Our target is a birefringence of 0.0170 for Sr2TaGaO6 (I4/m), within 0.0005. We vary the biaxial strain in the (001) plane and calculate each setting with PBE in VASP 6.6.1. We restrict the search to -1, -0.5, 0, +0.5 and +1 %, since these are the only settings at which a run is possible.

At -0.5 %, our first run yields 0.0155. We fall short of the target, but one point does not tell us which way to move. A second run at 0 % gives 0.0129.

The last two runs, joined by a straight line, put the target at about -0.79 %. We take -1 % as the nearest setting and find 0.0179. We find no setting within the tolerance. The results for -1 % and -0.5 % enclose the target, 0.0170, and -1 % lies closest at 0.0179. Drawing a straight line between the two, we estimate the target at about -0.81 %.